**Tuning the band gap of CdSe (zinc blende) by thickness of a film with (110) faces**

The search concerns CdSe (zinc blende) and asks which thickness of a film with (110) faces brings its band gap to 1.31 eV, within 0.04 eV. The answer is obtained from LDA calculations in CP2K 2026.2. Calculations are available only at 4.3, 6.5, 8.6 and 10.8 Å.

The first run, at 4.3 Å, gives 1.91 eV. A value that is too high at the very edge of the range leaves only one direction open. Accordingly, 6.5 Å is tried next, with a result of 1.45 eV.

The change was in the right direction, though insufficient. Continuing further, a run at 8.6 Å gives 1.33 eV. The result meets the target of 1.31 eV within the tolerance, so the search stops after three runs.

The runs described above are listed below in the order in which they were carried out.

| thickness (Å) | band gap (eV) |
|---|---|
| 4.3 | 1.91 |
| 6.5 | 1.45 |
| 8.6 | 1.33 |